## Screening crystals of three elements by effective electron mass

The search covers 9 crystals of three elements and seeks an effective electron mass of 0.458 mₑ, within 0.020 mₑ, using TPSS in VASP for one candidate after another. The table below lists the minimum direct gap for each candidate, taken from earlier calculations.

<table>
<tr><th>candidate</th><th>structure</th><th>minimum direct gap (eV)</th></tr>
<tr><td>CsSrI3</td><td>cubic perovskite</td><td>4.26</td></tr>
<tr><td>BaMg2Bi2</td><td>P-3m1</td><td>0.66</td></tr>
<tr><td>Sc3InO6</td><td>Cm</td><td>3.70</td></tr>
<tr><td>In6WO12</td><td>R-3</td><td>2.12</td></tr>
<tr><td>BeSO4</td><td>I-4</td><td>7.39</td></tr>
<tr><td>Zn2CdS3</td><td>P3m1</td><td>1.57</td></tr>
<tr><td>LiYO2</td><td>I4_1/amd</td><td>4.45</td></tr>
<tr><td>Si2GeN4</td><td>R3m</td><td>2.74</td></tr>
<tr><td>Zn3CdO4</td><td>I-42m</td><td>0.30</td></tr>
</table>

In earlier results for crystals of three elements, the effective electron mass is mostly larger when the minimum direct gap is larger. The candidates are chosen with this in mind.

A calculation for In6WO12, the first candidate, gives an effective electron mass of 0.236 mₑ. The value is too low, so LiYO2, with a larger minimum direct gap of 4.45 eV, comes next and gives 0.470 mₑ. This matches the target of 0.458 mₑ, and the search ends after two runs.